Let's find, for C (diamond), the biaxial strain in the (110) plane at which the band gap is 3.87 eV, allowing 0.02 eV either way. The calculations are done with PBEsol in FLEUR. Before any of these calculations, the crystal structures had been relaxed with PBE, which is another method. The runs available to us cover 0, +1, +2 and +3 %, and nothing in between.

The first run, at +2 %, gives 3.76 eV. Too low, then. With a single point there's no telling which direction helps, so we try 0 % and get 4.00 eV.

If the change were linear, the target would be at about +1.1 %. Nearest to that is +1 %, and the run there gives 3.88 eV. Close enough to 3.87 eV, and the search ends after three runs.